For BiSbS3 (single layer), runs with PBEsol in GPAW search for the biaxial strain in its plane that brings the minimum direct gap to 1.384 eV, within 0.010 eV. At settings other than 0, +0.8, +1.6 and +2.4 %, no runs can be done.

Starting at +2.4 % yields 1.298 eV.

Too low: that was the outcome of the first run, made at the end of the available range. With the search now confined to one side, +0.8 % is tried next and gives 1.466 eV.

A straight line through the last two runs reaches the target at about +1.58 %. The nearest available setting, +1.6 %, gives 1.385 eV.

The target of 1.384 eV is met within the tolerance, and the search is complete after three runs.